For InS (single layer), the biaxial strain in its plane giving a minimum direct gap of 3.51 eV within 0.03 eV is sought through PBE0@PBE calculations in GPAW. All structures had previously been relaxed at the PBEsol level. Within this study, simulations are restricted to -1.5, -0.75, 0, +0.75 and +1.5 %.

Initially, at 0 %, the value is 3.56 eV. This is too high, and one run does not indicate the direction, so a second run at +0.75 % follows. It gives 3.41 eV. Between the adjacent settings 0 % and +0.75 %, the results enclose the target of 3.51 eV. Neither lies within the tolerance, however. The best available setting is 0 %, giving 3.56 eV. A linear estimate puts the target at roughly +0.25 %.